The task is to identify which of 8 films with (0001) faces reaches an ionisation energy of 8.1 eV within 0.1 eV. Calculations with PW91 in GPAW treat one candidate at a time. All calculations start from structures relaxed beforehand with PBE. The table below lists the band gap of every candidate, taken from earlier calculations.

| candidate | crystal structure | film | band gap (eV) |
|---|---|---|---|
| Si15P2N18(0001) | – | 7 Å, P at the surface | 1.47 |
| SiO2(0001) | P3_121 | 5.5 Å | 3.62 |
| Ga2O3(0001) | R-3c | 4.5 Å | 2.26 |
| Si3N4(0001) | P6_3/m | 7.3 Å | 1.88 |
| Si15Sb2N18(0001) | – | 7 Å, Sb at the surface | 1.47 |
| Y2O3(0001) | R-3c | 5.1 Å | 1.92 |
| Si15As2N18(0001) | – | 7 Å, As at the surface | 1.15 |
| Al2O3(0001) | R-3c | 6.6 Å | 4.89 |

For films with (0001) faces, earlier results indicate that the band gap and the ionisation energy mostly rise together: a larger band gap tends to accompany a higher ionisation energy. The choice of candidates follows this.

The calculation for Si15Sb2N18(0001), taken first, yields 5.3 eV.

This result is too low, so the next candidate has a larger band gap: SiO2(0001), with 3.62 eV. It gives 8.1 eV.

With this result the search for a crystal matching 8.1 eV is complete.